For BaCaF4 (P4/mmm), which biaxial strain in the (001) plane gives a volume per atom of 16.91 Å³ within 0.03 Å³? Calculations with r2SCAN in VASP 6.6.1 decide. Restriction: the setting is limited to 0, +1, +2 and +3 %.

Starting at 0 %: 16.48 Å³. The value is too low. Given that stretching a crystal usually gives it more volume, the appropriate next setting is +1 %. The run with +1 % gives 16.70 Å³.

The last two runs, joined by a straight line, put the target near +2.0 %. Run at +2 %, the closest available: 16.91 Å³. This is within the tolerance, and the search ends.

All runs described above are listed below in the order in which they were made.

| strain (%) | volume per atom (Å³) |
|---|---|
| 0 | 16.48 |
| 1 | 16.70 |
| 2 | 16.91 |